The goal is an electron affinity of 3.919 eV, within 0.060 eV. There are 10 sheets that contain bromine to choose from, and each is calculated with r2SCAN in VASP only when needed. Structures were not relaxed with the method used here but earlier, with PBEsol. Known from earlier calculations, the band gap of each candidate is given in the following table.

```
candidate   band gap (eV)
CdGeBr2Cl4          2.636
Na2ReIBr5           1.819
HgGeBr6             1.792
Na2ReI3Br3          1.691
Na2ReI4Br2          1.642
CrSBr               1.091
CaMg2Br6            5.351
CoNiBr4             1.268
CdGeBr6             1.921
Na2ReBr6            1.905
```

For sheets that contain bromine, the band gap and the electron affinity mostly move in opposite directions in earlier results, with a larger band gap going with a smaller electron affinity. The choice below follows this.

As a first candidate, HgGeBr6 gives 5.316 eV.

Too high. A larger band gap is needed, so CdGeBr2Cl4 (2.636 eV) is next, giving 5.054 eV.

The result is too high, so the search moves to a larger band gap. For CaMg2Br6, with 5.351 eV, the value is 2.412 eV.

After three runs, the search stops without a match. The results so far and the rule behind the search say that the wanted crystal should have a band gap between 2.636 eV and 5.351 eV. None of the untried candidates falls in that range. The closest result was that of CdGeBr2Cl4, with 5.054 eV.